## Finding the share of Ru replaced by Cd at which RuO2 (rutile) attains a chosen lattice parameter c

Using PET-OMat-S in UPET, I searched for the share of Ru replaced by Cd at which the calculated lattice parameter c of RuO2 (rutile) equals 3.161 Å to within 0.003 Å. Calculations can be carried out only at the following settings: 0, 6.25, 12.5 and 25 %.

I began at 0 % and obtained 3.139 Å. My first run, at an end of the range of settings, fell short of the target. With every remaining setting on one side of it, I continued with 12.5 % and obtained 3.162 Å. This lies within the tolerance around the target of 3.161 Å, so I ended the search after two runs.